The aim here is to find the biaxial strain in the (001) plane at which CoNiSi4 (C2/m) has a volume per atom of 12.72 Å³, within 0.02 Å³. The volume per atom was calculated with LDA in VASP. Runs could be performed only at 0, +1, +2 and +3 %.

We started at 0 %, which gives 12.45 Å³. Our value is too low. We know that stretching a crystal usually gives it more volume, so the next setting to try is +2 %, and it yields 12.71 Å³. With this, the target of 12.72 Å³ is met within the tolerance, and the search is finished after two runs.